This entry finds the share of Bi replaced by Sb at which the lattice parameter a of Bi2TeSe2 (single layer) reaches 4.1924 Å, within 0.0060 Å. Calculations with PET-MAD-S 1.6 in UPET 0.3.1 supply each value. Only the settings 0, 25, 50, 75 and 100 % are available for this search.

At 25 %, the first calculation gives 4.2203 Å. The result lies above the target. A second run at 75 % shows the direction and gives 4.1629 Å. A linear estimate from the last two runs puts the target near 49 %. The run at 50 %, the closest setting available, gives 4.1930 Å. With this result inside the tolerance, the search concludes after three runs.

All runs appear below in the sequence in which they were carried out.

| share replaced (%) | a (Å) |
|---|---|
| 25 | 4.2203 |
| 75 | 4.1629 |
| 50 | 4.1930 |